We seek, among 9 crystals of space group P3m1 that contain sulfur, a crystal whose bulk modulus equals 73.68 GPa to within 0.90 GPa. Each candidate is computed in turn with r2SCAN in the unnamed plane-wave code.

The table below lists the volume per atom of each candidate, known from earlier calculations.

| candidate | volume per atom (Å³) |
|---|---|
| ScAgS2 | 20.878 |
| ZnCd5Se3S3 | 26.035 |
| Hg6Se5S | 28.985 |
| Cd5HgSe3S3 | 27.183 |
| Cd2HgSe2S | 27.880 |
| Hg4SeS3 | 26.904 |
| Zn4SeS3 | 20.353 |
| Mg2Zn2SeS3 | 21.910 |
| MgZn5Te5S | 27.846 |

Among crystals of space group P3m1 that contain sulfur, a larger volume per atom has mostly gone with a lower bulk modulus in earlier results. The choice of candidates follows this trend.

We begin with ZnCd5Se3S3, obtaining 57.51 GPa. Since the value is too low, Zn4SeS3 is tried next, having a smaller volume per atom of 20.353 Å³. It yields 74.39 GPa. This crystal is the one sought, and the search ends after two runs.